A crystal with a given minimum direct gap among crystals that contain oxygen

Which of 15 crystals that contain oxygen has a minimum direct gap of 1.8 eV, within 0.1 eV? The minimum direct gap is calculated one candidate at a time with LDA in SIESTA 5.4.2.

Earlier calculations give the mean nearest-neighbour distance for each candidate. These values are listed below.

| candidate | structure | mean nearest-neighbour distance (Å) |
|---|---|---|
| Sr3Ti2PbO9 | P4/mmm | 2.107 |
| YNbO4 | C2/m | 1.960 |
| Sr2HfTiO6 | I4/m | 2.079 |
| TiO2 | Fd-3m | 1.795 |
| CdTiO3 | Pmc2_1 | 1.988 |
| NaLiTa2Ge2O10 | C2 | 1.852 |
| KNaNb2O6 | R3 | 2.051 |
| BaO | NiAs type | 2.695 |
| CdSnO3 | R32 | 2.110 |
| YNbO4 | Cmmm | 2.010 |
| Al2O3 | R3m | 1.848 |
| NbGaO4 | C2/m | 1.881 |
| MgO | zinc blende | 1.971 |
| PbBiClO2 | Cmcm | 2.476 |
| Sr2TaAlO6 | Fm-3m | 2.065 |

The choice is guided by earlier results for crystals that contain oxygen. In these, the minimum direct gap is mostly smaller where the mean nearest-neighbour distance is larger.

First candidate: MgO. Result: 3.6 eV. The value is above the target, so we pick a larger mean nearest-neighbour distance. PbBiClO2 has 2.476 Å and gives 1.8 eV. This crystal matches the target. No further candidates are needed.